A crystal with an ionisation energy of 4.63 eV, within 0.10 eV, was searched for among 14 films with (110) faces. To this end, the ionisation energy was computed with the unnamed plane-wave code, using r2SCAN, for one candidate at a time.

The band gap of each candidate, as known from earlier calculations, is listed in the following table.

```
candidate      crystal structure                    film  band gap (eV)
SnPbO3(110)                 Cmcm                  12.4 Å           2.17
BiAsSe(110)                 Pnma                   5.2 Å           1.21
Sr2ZnAsP(110)             Cmc2_1                  12.2 Å           1.02
Ga2GeTe(110)               I-42d                   8.4 Å           0.88
LiH(110)               rock salt                  11.4 Å           3.69
GaSb(110)                      –  9 Å, Sb at the surface           0.70
KCl(110)               rock salt                  15.8 Å           5.16
In2AsP(110)                I-42d                  12.9 Å           1.15
GeO2(110)                 rutile                   6.3 Å           2.62
MgHgTe2(110)               I-42d                   6.8 Å           1.87
AlN(110)             zinc blende                  12.4 Å           3.24
Mg2C(110)           antifluorite                  15.3 Å           0.93
AlAgSe2(110)               I-42d                   6.4 Å           1.95
LaNiBi(110)         half-Heusler                   4.7 Å           0.75
```

Earlier results for films with (110) faces show that those with a larger band gap mostly have a higher ionisation energy. This trend was used to guide the choice of candidates.

The first candidate was KCl(110), for which an ionisation energy of 6.07 eV was obtained. Since the value exceeded the target, LiH(110), with a smaller band gap of 3.69 eV, was calculated next, yielding 4.60 eV. With this value, the crystal sought was found, and no further candidates were examined.